We search among 13 crystals of two elements for one with a longitudinal speed of sound of 3.1 km/s. A difference of 0.3 km/s is allowed. Each candidate is calculated in turn with optB88-vdW in VASP. Each candidate's mean atomic mass is known in advance. It is listed below.

```
candidate           mean atomic mass (u)
FeCo3 (Cu3Au type)                  58.2
AlNi (CsCl type)                    42.8
HfIr3 (Cu3Au type)                 188.8
Fe3As (Cu3Au type)                  60.6
ZrN (rock salt)                     52.6
ScBi (rock salt)                   127.0
FeIr3 (Cu3Au type)                 158.1
ScN (rock salt)                     29.5
SiGe (zinc blende)                  50.4
CuAu3 (Cu3Au type)                 163.6
SiC (wurtzite)                      20.0
ScCd (CsCl type)                    78.7
GeTe (R3m)                         100.1
```

For crystals of two elements, earlier results link mean atomic mass and longitudinal speed of sound. Where the mean atomic mass is higher, the longitudinal speed of sound is mostly lower. This helps us pick candidates. Our first choice is ScCd. The calculated longitudinal speed of sound is 4.4 km/s. The result is too high. A crystal with a higher mean atomic mass should help. We choose GeTe, at 100.1 u, and get 3.3 km/s. The result is close enough to 3.1 km/s, and the search stops here.